## A volume per atom to order: choosing from crystals of space group Cm

Using r2SCAN in VASP, I searched 8 crystals of space group Cm for a volume per atom of 32.488 Å³, within 0.700 Å³, one calculation at a time. For every candidate, the mean atomic mass is already known:

```
candidate	mean atomic mass (u)
LaYO3	55.16
Bi3AsTe5Se	141.88
Mg3ZnSeS3	39.18
Cd6Te3SeS2	100.03
Ge2SnS3	60.02
ZnCdHgTe3	126.86
AlBiO3	56.79
Al4As2PN	37.84
```

Earlier results offer a useful hint for crystals of space group Cm. Those with a higher mean atomic mass mostly also have a larger volume per atom, so I chose with that in mind. The search opens with Al4As2PN, whose volume per atom turns out to be 18.535 Å³. Falling short of the target, I turned to a crystal with a higher mean atomic mass, Cd6Te3SeS2 at 100.03 u. It gives 30.646 Å³. That is too low, so next comes a crystal with a higher mean atomic mass: ZnCdHgTe3, with 126.86 u. It gives 32.941 Å³. That value is what I was looking for, so the search ends with this crystal.